The task is to find the strain along [0001] under uniaxial stress at which CaZn2P2 (P-3m1) has a lattice thermal conductivity at 300 K of 5.4 W/(m K), within 0.1 W/(m K). Calculations with PET-OMat-S, run in UPET 0.3.1, provide the answer. The available runs cover -3, -2, -1 and 0 % and nothing in between.

The search opens at 0 %, where the result is 4.9 W/(m K). With the first run at an extreme setting already falling short, the search can move in one direction only. It continues with -1 % and obtains 5.3 W/(m K). This lies close enough to the target to end the search.